**Tuning the density of AlAs (zinc blende) by biaxial strain in the (001) plane**

At which biaxial strain in the (001) plane does the density of AlAs (zinc blende) come to 3.60 g/cm³, within 0.01 g/cm³? Calculations with PET-OMat-S, run in UPET 0.3.1, are used to settle this. No runs can be made between the listed settings, which are -3, -2, -1 and 0 %.

Starting at -1 %, the workflow obtains 3.63 g/cm³. The latest result is too high. The next setting is taken from the side indicated by the fact that stretching a crystal usually lowers its density, so the search proceeds to 0 %, where the value is 3.59 g/cm³. This result lies within the tolerance around the target of 3.60 g/cm³, so the search stops here after two runs.